Task for AlIn3P4 (P-43m): tune the biaxial strain in the (001) plane until the band gap hits 1.41 eV, within 0.02 eV. All runs use r2SCAN in GPAW. We can run the calculations only at -2.4, -1.2, 0, +1.2 and +2.4 %.

We begin with 0 %, which yields 1.69 eV.

Too high so far, and the direction is unclear from a single run. We add a run at −1.2 %: 1.72 eV.

The last step goes the wrong way. We switch to +1.2 %, on the other side, and get 1.54 eV.

A straight line through the last two runs reaches the target at about +2.9 %. The nearest available setting is +2.4 %, and it gives 1.41 eV.

That is within the tolerance. The search takes four runs in total.